# The mean nearest-neighbour distance of crystals of space group P6_3mc compared with a target value

A crystal with a mean nearest-neighbour distance of 1.70 Å, to within 0.03 Å, is to be found among 12 crystals of space group P6_3mc. Each candidate is calculated in turn with SevenNet-0 in SevenNet 0.13.0. Below, the mean atomic mass, already known for every candidate, is listed.

```
candidate,mean atomic mass (u)
MoN,55
GaInN2,53
ZnS,49
HfSiC2,58
MnFe4W,77
LuAuGe,148
Si2GeC,35
SiGe,50
ZrSiO4,31
SiCO4,17
Zn2Sn3O8,47
AlIn2N3,50
```

For crystals of space group P6_3mc, earlier results indicate that the mean atomic mass and the mean nearest-neighbour distance mostly rise together. Candidates were therefore chosen on this basis.

The first candidate is SiGe, and its mean nearest-neighbour distance comes out as 2.41 Å. The last value lies above the target. Moving to a lower mean atomic mass, SiCO4 (17 u) is calculated, and 1.42 Å is obtained. The straight line through the two latest results indicates a mean atomic mass of about 26 u. Among those left, ZrSiO4, at 31 u, is nearest. It yields 1.69 Å. The target 1.70 Å is thereby met, so this crystal was taken as the one looked for.